### Screening of crystals that contain aluminium for a target formation energy

Among 12 crystals that contain aluminium, a crystal with a formation energy of -0.7186 eV/atom, within 0.0300 eV/atom, is sought. Candidates are calculated one after the other with vdW-DF3-opt2 in Quantum ESPRESSO.

Values of mean nearest-neighbour distance from earlier calculations are given below for each candidate.

| candidate | mean nearest-neighbour distance (Å) |
|---|---|
| AlGeTe3 (P-31m) | 2.61 |
| ScAl2B3N6 (P31m) | 1.66 |
| AlGaW2S8 (Cm) | 2.33 |
| Sc2AlB3N6 (P31m) | 1.68 |
| Al3Ga2InAs6 (P3m1) | 2.49 |
| AlWS4 (C2/m) | 2.33 |
| Zn2AlCu5 (I4/mmm) | 2.56 |
| AlGaPN (P3m1) | 2.04 |
| Zn2AlAgSe4 (I-42m) | 2.44 |
| Al2GaAg3S6 (P31m) | 2.42 |
| Ti3Al2W (P4/mmm) | 2.73 |
| Al4P3N (Pm-3m) | 2.44 |

For crystals that contain aluminium, it is known from earlier results that a larger mean nearest-neighbour distance mostly goes with a higher formation energy. Candidates are chosen with this in mind.

A first calculation was made for Zn2AlAgSe4, giving -0.6653 eV/atom.

That is too high, so the next candidate should have a smaller mean nearest-neighbour distance: Al2GaAg3S6, with a mean nearest-neighbour distance of 2.42 Å. It gives -0.7131 eV/atom.

Since this crystal meets the target, it is taken as the result of the search, which required two runs.